The task is to find the biaxial strain in the (010) plane at which Si3GeO8 (Cmmm) has an in-plane stress of 17.68 GPa, to within 2.00 GPa. Each run uses rigid-ion Morse in LAMMPS. Runs can only be done at -3, -1.5, +1.5 and +3 %. Nothing in between is available.

A first run at −3 % gives a value of −23.27 GPa. The value so far is too low. Since more stretching needs more tensile stress, the next run moves to −1.5 %, which gives −10.86 GPa.

The linear estimate from the last two runs puts the target near +1.9 %. We run at +1.5 %, the closest setting, and obtain 9.51 GPa. A straight line through the two latest runs crosses the target at about +2.7 %. The run at +3 %, nearest to this, gives 17.76 GPa. That is close enough to the target of 17.68 GPa, so the search stops here after four runs.